# Selection among films that contain selenium by electron affinity

This section searches 12 films that contain selenium for an electron affinity of 3.657 eV within 0.060 eV, calculating one candidate after another with PBEsol in VASP 6.6.1.

Earlier calculations give the following values of band gap for the candidates.

<table>
<tr><th>candidate</th><th>crystal structure</th><th>film</th><th>band gap (eV)</th></tr>
<tr><td>ZrHfSe4(100)</td><td>I-4m2</td><td>7.9 Å</td><td>0.4</td></tr>
<tr><td>SnPbSeS(11-20)</td><td>R3m</td><td>6.3 Å</td><td>0.3</td></tr>
<tr><td>Cd3Se2S(010)</td><td>Imm2</td><td>12.7 Å</td><td>1.2</td></tr>
<tr><td>GePbSeS(110)</td><td>Pmn2_1</td><td>7.6 Å</td><td>0.6</td></tr>
<tr><td>Pb4Se3S(110)</td><td>P4/mmm</td><td>15.1 Å</td><td>0.6</td></tr>
<tr><td>InCuSe2(11-20)</td><td>R3m</td><td>8.2 Å</td><td>0.3</td></tr>
<tr><td>AlInAg2Se4(100)</td><td>I-4</td><td>12.0 Å</td><td>0.5</td></tr>
<tr><td>PbSe(110)</td><td>rock salt</td><td>8.7 Å</td><td>1.0</td></tr>
<tr><td>BeSe(110)</td><td>zinc blende</td><td>7.3 Å</td><td>2.4</td></tr>
<tr><td>ZnCdTeSe(11-20)</td><td>P3m1</td><td>8.6 Å</td><td>1.7</td></tr>
<tr><td>CsKSe(110)</td><td>half-Heusler</td><td>14.2 Å</td><td>1.7</td></tr>
<tr><td>Pb3TeSeS(100)</td><td>I4mm</td><td>8.7 Å</td><td>0.7</td></tr>
</table>

In earlier results for films that contain selenium, the electron affinity mostly falls as the band gap rises: a larger band gap goes with a smaller electron affinity. The candidates are chosen accordingly.

The first candidate is Cd3Se2S(010), with an electron affinity of 4.549 eV.

Since the value lies above the target, ZnCdTeSe(11-20) is chosen for its larger band gap of 1.7 eV. It yields 3.885 eV.

Too high. Next: BeSe(110), with a larger band gap (2.4 eV). Result: 3.598 eV.

The tolerance is met, and this crystal is the one looked for. The search took three runs.